Target: an elastic constant C33 of 314 GPa, within 10 GPa, among 10 crystals that contain silver. Candidates are computed one by one using PET-OMat-S in UPET 0.3.1. The formation energy of each candidate is known from earlier calculations and listed below.

| candidate | formation energy (eV/atom) |
|---|---|
| Al6Co3Ni2Ag (P-3m1) | -0.45 |
| AlInAg2Te4 (I-4) | -0.34 |
| Co3Ag (P-6m2) | 0.25 |
| InAgAu3 (P3m1) | -0.08 |
| Ag2AuSn (P3m1) | 0.03 |
| Ag2RhIr (P3m1) | 0.16 |
| TaCo2Ag (P4/mmm) | 0.10 |
| Li2ZnAg4Pb (R-3m) | -0.17 |
| AlAgHg2S4 (I-42m) | -0.44 |
| Ta2Ag (I4/mcm) | 0.48 |

Following earlier results for crystals that contain silver, in which a higher formation energy mostly came with a higher elastic constant C33, the choice is made accordingly.

We start with Al6Co3Ni2Ag, which gives 246 GPa.

Too low. Next is Li2ZnAg4Pb, with the higher formation energy of -0.17 eV/atom, giving 94 GPa.

Li2ZnAg4Pb took the value further from the target despite its formation energy, so the rule of thumb has limits here. We continue. Since the value is too low, we pick Co3Ag with its higher formation energy (0.25 eV/atom) and obtain 244 GPa.

A linear estimate from the last two results points to a formation energy near 0.45 eV/atom, so we take Ta2Ag (0.48 eV/atom), the nearest remaining, and get 309 GPa.

This lies close enough to the target of 314 GPa, which makes this crystal the answer.